The task: find the biaxial strain in the (001) plane at which RbCdSb (P4/nmm) has a density of 5.450 g/cm³, within 0.010 g/cm³. We use PBEsol in GPAW 26.7.0 for each run. Pick from -1.2, 0, +1.2 and +2.4 %. Those are the only settings we can run.

The first run, at 0 %, gives 5.370 g/cm³.

The last value was too low. Since stretching a crystal usually lowers its density, the right move is toward −1.2 %. The result there is 5.445 g/cm³. That is within the tolerance, so the search stops here.